Which of 12 crystals of space group Cmmm has a maximum zone-centre phonon frequency without LO shift of 758.25 cm⁻¹, within 20.00 cm⁻¹? Candidates were calculated one at a time with HSE06 in the unnamed code. For each candidate the bulk modulus was known from earlier calculations, as listed in the following table.

| candidate | bulk modulus (GPa) |
|---|---|
| LaWO4 | 176.2 |
| Al4Ni3Ag | 150.0 |
| Al3Au5 | 138.4 |
| Al3Pt5 | 222.5 |
| LuWO4 | 203.6 |
| InMoO4 | 213.2 |
| Al4Ni3Pt | 177.3 |
| InWO4 | 219.9 |
| Zr3VC4 | 254.4 |
| HfTi2N | 166.2 |
| AlMoO4 | 259.9 |
| Al3Rh5 | 226.9 |

Previous results for crystals of space group Cmmm indicated that the maximum zone-centre phonon frequency without LO shift mostly rose with the bulk modulus, those with a higher bulk modulus having a higher maximum zone-centre phonon frequency without LO shift. The search followed this.

The calculation for AlMoO4, taken first, gave 886.02 cm⁻¹. Since the value exceeded the target, Al3Rh5, with its lower bulk modulus of 226.9 GPa, was taken next, giving 374.58 cm⁻¹. A straight line through the last two results put the target at a bulk modulus of about 251.7 GPa. Of the candidates left, Zr3VC4 came nearest, at 254.4 GPa, and gave 757.66 cm⁻¹. That result was within the tolerance, and the search among the crystals ended with this one.